# Solution: picking one of the films that contain selenium with a set ionisation energy

Question: which of the 12 films that contain selenium reaches an ionisation energy of 5.8 eV, within 0.1 eV? It is answered by calculating one candidate at a time with r2SCAN in the unnamed code.

Known mean nearest-neighbour distances of the candidates, from earlier calculations, are listed below.

```
candidate           crystal structure    film  mean nearest-neighbour distance (Å)
ZnInAsSe(11-20)                   R3m   4.2 Å                               2.4411
Bi2SeO6(110)                     Ccce   5.3 Å                               1.8633
Zn4SeS3(11-20)                   P3m1   7.7 Å                               2.2888
MgZnSeS(11-20)                   P3m1  12.1 Å                               2.3785
Zn2SeS(11-20)                    P3m1   9.9 Å                               2.3323
HfCu2Se3(110)                    C2/m   7.5 Å                               2.3810
PbSe(001)                   rock salt   9.4 Å                               2.9864
Cd3Hg2Se2S3(11-20)                R3m   6.4 Å                               2.5224
Ag2HgGeSe4(100)                 I-42m  14.7 Å                               2.4547
Zn2BeTeSe2(11-20)                P3m1   8.0 Å                               2.3276
In2CuAgTe2Se2(100)                 C2  15.2 Å                               2.5458
Pb2SeS(110)                      P2/m  11.0 Å                               2.8003
```

Earlier results for films that contain selenium show that those with a larger mean nearest-neighbour distance mostly have a lower ionisation energy. This guides the choice of the next candidate.

First comes Zn4SeS3(11-20). Its ionisation energy is 6.3 eV. Too high. Next is In2CuAgTe2Se2(100), chosen for its larger mean nearest-neighbour distance of 2.5458 Å, and it gives 5.1 eV. The straight line through the last two points meets the target at a mean nearest-neighbour distance near 2.3959 Å. The candidate closest to this is HfCu2Se3(110) (2.3810 Å): 5.4 eV. The result lies below the target, so Zn2BeTeSe2(11-20), whose mean nearest-neighbour distance is smaller at 2.3276 Å, is tried. It gives 5.9 eV. Here the crystal meets the target of 5.8 eV, and no further candidates need checking.